Our aim was to tune the number of layers until the energy above the bulk of MoTeSe (R3m) came within 0.005 J/m² of 0.672 J/m². All runs were done in VASP with PBE+D3(BJ). The runs were limited to 1, 2, 3 and 4 layers, so no other settings were available to us.

At 2 layers, the result is 0.640 J/m². Since this is too low and we do not yet know which way the value changes, we also ran 4 layers, which gives 0.690 J/m². The runs at 2 layers and 4 layers enclose the target. At 3 layers, between them, the result is 0.670 J/m². This is close enough to 0.672 J/m², and we are done after three runs.

The table below lists all the runs described above, in the order in which they were made.

```json
[
  {"layers": 2, "energy above the bulk (J/m²)": 0.640},
  {"layers": 4, "energy above the bulk (J/m²)": 0.690},
  {"layers": 3, "energy above the bulk (J/m²)": 0.670}
]
```